### How I found the biaxial strain in the (001) plane for a chosen in-plane stress in Cu3AgO2 (Cmce)

To find the biaxial strain in the (001) plane that brings the in-plane stress of Cu3AgO2 (Cmce) to 0.27 GPa (within 0.06 GPa), I ran a series of PET-OMAD-S calculations in UPET. The only settings I can do runs at are -2, -1, +1 and +2 %.

I started at −1 % and got −0.31 GPa. The current value is too low. I went to +1 % because more stretching needs more tensile stress, and that run returned 0.31 GPa. Since this is within the tolerance, I ended the search here. An interpolation between the runs puts the exact value of 0.27 GPa at about +0.87 %.